### The mean nearest-neighbour distance of Ni3Sn2 (Pnma) and the thickness of a film with (001) faces needed to hit the target

I wanted to find the thickness of a film with (001) faces at which Ni3Sn2 (Pnma) has a mean nearest-neighbour distance of 2.536 Å (tolerance 0.001 Å), so I ran UPET 0.3.1 with PET-OMat-S at several settings. Of all the settings, only 4.1, 8.2, 12.3 and 16.4 Å are open to me for runs.

At 4.1 Å, the first result was 2.502 Å. The value from my first run was too low, and that run had used the last setting available in that direction. That left one side only, so I tried 12.3 Å and got 2.534 Å. Still not far enough, so I pushed on to 16.4 Å, which gave 2.536 Å. That falls within the tolerance, so I did not need further runs. It took three runs in all.